Locating the target density of states near the Fermi level in a screen of crystals that contain gold

Which of 13 crystals that contain gold has a density of states near the Fermi level of 0.93 states/eV per atom, within 0.03 states/eV per atom? We calculate the density of states near the Fermi level for one candidate at a time, with PBE+D3(BJ) in the unnamed plane-wave code. The table lists the mean nearest-neighbour distance of each candidate as obtained in earlier calculations.

| candidate | mean nearest-neighbour distance (Å) |
|---|---|
| VAuO2 (R-3m) | 2.15 |
| AlAuBr4 (R-3m) | 2.72 |
| InAuBr4 (P3m1) | 2.83 |
| GaAuS2 (P-6m2) | 2.36 |
| AuBiH4 (Cmmm) | 1.86 |
| InAuS2 (P3m1) | 2.47 |
| AlAuCl4 (R-3m) | 2.58 |
| TlAuS2 (P3m1) | 2.53 |
| AuBiS2 (P3m1) | 2.59 |
| AuBSe2 (P3m1) | 2.26 |
| GaAuSeS (P-6m2) | 2.43 |
| AlAuI4 (R-3m) | 2.90 |
| AuO2 (Cmcm) | 1.98 |

Earlier results show that for crystals that contain gold the mean nearest-neighbour distance and the density of states near the Fermi level mostly rise together: a larger mean nearest-neighbour distance, a higher density of states near the Fermi level. The choice follows this rule. The first calculation, for InAuBr4, gives 1.13 states/eV per atom. Too high. We move to a smaller mean nearest-neighbour distance and take AuBiS2 (2.59 Å), which gives 0.26 states/eV per atom. The last two results, joined by a straight line, point to a mean nearest-neighbour distance near 2.77 Å. Among those left, AlAuBr4 at 2.72 Å is closest, and it gives 0.93 states/eV per atom. This crystal fits the target within tolerance, so the search stops here.